Among 12 films that contain sulfur, we look for one whose electron affinity is 0.93 eV, allowing 0.10 eV. Each candidate's electron affinity is calculated in turn using r2SCAN in GPAW 26.7.0.

Earlier calculations provide the band gap for each of the candidates, which we collect in the table below.

| candidate | crystal structure | film | band gap (eV) |
|---|---|---|---|
| ZnS(001) | P4_2/mnm | 3.8 Å | 3.743 |
| HfSnS4(110) | Imma | 10.4 Å | 1.426 |
| CsLiS(11-20) | P6_3/mmc | 6.4 Å | 2.349 |
| Li2S(110) | antifluorite | 16.1 Å | 4.006 |
| Pb5Se2S3(010) | Immm | 9.2 Å | 1.144 |
| CsGaS2(001) | C2/c | 5.5 Å | 3.423 |
| LiCuS(11-20) | P6_3/mmc | 9.7 Å | 2.534 |
| NaS(11-20) | P6_3/mmc | 11.2 Å | 1.562 |
| CsCSN(100) | Pnma | 12.3 Å | 4.859 |
| KHgS(001) | C2/m | 21.3 Å | 1.366 |
| CdPbSeS(11-20) | P3m1 | 4.1 Å | 1.081 |
| BaS(001) | rock salt | 12.9 Å | 2.468 |

Since earlier results for films that contain sulfur show that a larger band gap mostly comes with a smaller electron affinity, we choose the next candidate with this in mind.

The search starts with NaS(11-20), for which the result is 2.75 eV. The result is too high, so we pick CsGaS2(001), which has a larger band gap of 3.423 eV. Its calculation gives 1.63 eV. The linear estimate from the last two results is a band gap of roughly 4.586 eV. Among those left, CsCSN(100), at 4.859 eV, is nearest, and its calculation gives 0.92 eV. The search is thus finished after three runs, since this crystal is the one we set out to find.